**Adjustment of biaxial strain in the (0001) plane to reach the required density of CrCuS2 (R3m)**

The task was to find the biaxial strain in the (0001) plane at which the density of CrCuS2 (R3m) reached 4.45 g/cm³, within 0.01 g/cm³. This was determined with r2SCAN calculations in VASP 6.6.1. Runs were possible only at 0, +1, +2 and +3 %.

At 0 %, the initial run yielded 4.57 g/cm³. It was known that stretching a crystal usually lowers its density. As the current value was too high, the search moved to +1 %, which gave 4.51 g/cm³. A straight line through the last two runs reached the target at about +2.0 %. The nearest available setting was +2 %, which gave 4.45 g/cm³. The result met the target of 4.45 g/cm³ within the tolerance, so no further runs were made.